Goal: find, among 17 crystals of four elements, a crystal with an effective hole mass of 2.347 mₑ, within 0.100 mₑ. We run PBE in Quantum ESPRESSO 7.5 on one candidate at a time.

For each candidate, the band gap is already known from earlier calculations, as shown in the table.

```
candidate   structure  band gap (eV)
Mg8Te3Se4S       P3m1           1.54
ScAl2Ga2N5         P1           1.92
KLaPdO3          C2/m           0.34
Zn4TeSe2S        Aem2           1.11
ScInSi2O7          C2           3.49
Mg5Te2SeS2      I-4m2           1.87
Pb8Te3Se4S       P3m1           0.99
Zr2SiGeO8       I-4m2           4.59
NaLaHf2O6       I-42m           4.06
AlGaBSb3       C222_1           0.51
LaLuAl2O6       I-42m           3.95
GaInB2N4           Pm           1.85
BaPb3S2O10         Cm           3.52
NaLiTa2Se6         R3           0.66
Zn4TeSe2S       I-42m           1.19
LaYTa2O8           P2           3.99
Mg2ZnCdSe4         Pm           1.48
```

So to pick the next candidate, we lean on what earlier results show for crystals of four elements: those with a larger band gap mostly have a larger effective hole mass.

We start with Zn4TeSe2S (I-42m), and its effective hole mass comes out at 0.240 mₑ. Too low. Next is LaYTa2O8, whose band gap is larger at 3.99 eV, and it gives 2.305 mₑ. So the search stops here: this crystal is the one, found after two runs.